Among 11 crystals of space group Pmm2 that contain phosphorus, we look for one with a longitudinal speed of sound of 5.68 km/s ± 0.10 km/s. Candidates are calculated one by one with GFN1-xTB in tblite. Known volumes per atom of the candidates, from earlier calculations:

| candidate | volume per atom (Å³) |
|---|---|
| In3AsP2 | 27.03 |
| Al4As3P | 21.54 |
| Al3In3AsP5 | 23.72 |
| Al4AsP3 | 21.43 |
| Al5InAs4P2 | 22.23 |
| Ga4SbAs2P | 24.74 |
| Al5InP6 | 22.32 |
| In4As3P | 27.68 |
| Al3BAsP3 | 19.00 |
| Al3Ga3AsP5 | 22.03 |
| AlGa3SbP3 | 23.40 |

Since earlier results for crystals of space group Pmm2 that contain phosphorus mostly pair a larger volume per atom with a lower longitudinal speed of sound, the search is guided by the volume per atom.

1. In3AsP2 is calculated first and gives 4.24 km/s.
2. The result is below the target. A smaller volume per atom is needed, so AlGa3SbP3 (23.40 Å³) comes next and gives 5.20 km/s.
3. Linear estimate from the last two results: volume per atom about 21.59 Å³. The nearest remaining candidate, Al4As3P at 21.54 Å³, gives 5.59 km/s.

This is the crystal sought, and the search stops here after three runs.